Screening crystals of space group C2/m for a target minimum direct gap

Among 10 crystals of space group C2/m, we look for one whose minimum direct gap lies within 0.10 eV of 1.03 eV. The calculations use SIESTA 5.4.2 at the PBEsol+D3 level, one candidate at a time.

Values of volume per atom from earlier calculations are available for all candidates:

| candidate | volume per atom (Å³) |
|---|---|
| MgZnCl4 | 20.7 |
| Sr2Sb2S3O2 | 20.9 |
| SiGe3O8 | 9.1 |
| In4Se3S | 27.9 |
| Mg5ZnO6 | 9.3 |
| InSe | 25.1 |
| LiAsI4 | 31.5 |
| Al2O3 | 9.4 |
| AlIn2Cu3O6 | 12.3 |
| InS | 22.1 |

In earlier results for crystals of space group C2/m, crystals whose volume per atom is larger mostly have a minimum direct gap that is smaller. This trend steers the search.

We begin with SiGe3O8, which gives 1.80 eV.

The result lies above the target. We therefore move to a larger volume per atom and try Al2O3 (9.4 Å³), which gives 4.86 eV.

Unexpectedly, Al2O3 moves the result away from the target, indicating that more than the volume per atom is at work. Further candidates are therefore calculated. Since the value is too high, In4Se3S is tried next because of its larger volume per atom of 27.9 Å³. Its result is 0.40 eV.

A linear estimate from the last two results suggests a volume per atom of roughly 25.3 Å³. The nearest remaining candidate is InSe, at 25.1 Å³, which yields 1.07 eV.

This crystal meets the target of 1.03 eV, which concludes the search after four runs.